We search 10 crystals that contain tantalum for one with a Young's modulus of 261.2 GPa, within 10.0 GPa, computing candidates one by one with MACE-MPA-0 in MACE.

For each candidate, the volume per atom from earlier calculations is as follows.

| candidate | structure | volume per atom (Å³) |
|---|---|---|
| HfTa3C4 | C2/m | 11.434 |
| Ta5NbAs2P4 | Cm | 16.142 |
| TaNbP2 | Imm2 | 15.485 |
| Ta2Nb3VN6 | P3 | 11.119 |
| Ta4Cr2N3 | C2/m | 12.165 |
| K2TaSbO6 | P4/mmm | 13.051 |
| Ta3Ir | Pm-3n | 16.990 |
| ScTaCO | P-6m2 | 11.296 |
| TaB2 | P6_3/mmc | 9.742 |
| KLiTa2S6 | Cmmm | 21.779 |

Earlier results for crystals that contain tantalum show that those with a larger volume per atom mostly have a lower Young's modulus. This guides the choice of candidates. For Ta5NbAs2P4, the first candidate, the result is 311.2 GPa. Too high. Moving to a larger volume per atom, we try Ta3Ir (16.990 Å³) and get 264.8 GPa. The search is therefore over: this crystal meets 261.2 GPa.